# Mean nearest-neighbour distance of Y2ScGaN4 (R-3m) as a function of strain along [1-100] under uniaxial stress

We want the strain along [1-100] under uniaxial stress that brings the mean nearest-neighbour distance of Y2ScGaN4 (R-3m) to 2.2167 Å. A deviation of up to 0.0040 Å is accepted. The runs use SevenNet-0+D3(BJ), in SevenNet 0.13.0. Runs are only possible at -4.5, -3, -1.5 and 0 %.

The first run is at -4.5 %. It gives 2.1944 Å. So far the value is too low. Since stretching a crystal usually moves its atoms apart, the search moves to -3 %. The result is 2.2193 Å. This is within the tolerance, so the search ends.